The aim of this search is to identify, among 11 crystals of space group P3m1, one whose isotopically pure lattice thermal conductivity at 300 K equals 35 W/(m K) to within 2 W/(m K). Each candidate was calculated individually with the unnamed plane-wave code at the r2SCAN level.

The following table gives the known mean atomic mass for every candidate.

```
candidate   mean atomic mass (u)
AlGa2InSb4                  96.0
MgCd2Te3                   105.3
Al6SbAs3P2                  47.5
AlGa2InAs4                  72.6
Ga5InAs6                    76.1
ZnCdTe2                    108.2
Si5Ge                       35.5
Zn3Se2S                     64.4
GaB2SbAs2                   60.5
AlGa2InP4                   50.6
Al6SbP5                     36.5
```

The choice of the next candidate draws on earlier results for crystals of space group P3m1, in which a higher mean atomic mass was mostly accompanied by a lower isotopically pure lattice thermal conductivity at 300 K.

We began with Si5Ge, obtaining an isotopically pure lattice thermal conductivity at 300 K of 82 W/(m K). Being above the target, this result points to a higher mean atomic mass. Ga5InAs6, with 76.1 u, was therefore calculated next and gives 21 W/(m K). A straight line through the last two results puts the target at a mean atomic mass of about 66.8 u. Of the remaining candidates, Zn3Se2S comes closest (64.4 u), and it gives 14 W/(m K). Contrary to the expected trend, Zn3Se2S moves the result away from the target, so the mean atomic mass cannot be the sole guide. Since the result is too low, a candidate with a lower mean atomic mass was selected, namely Al6SbP5 (36.5 u), which gives 39 W/(m K). The last two results, connected by a straight line, point to a mean atomic mass of around 41.0 u. Of those remaining, Al6SbAs3P2 lies nearest at 47.5 u and yields 36 W/(m K). This crystal is therefore the one sought, and the search ends here.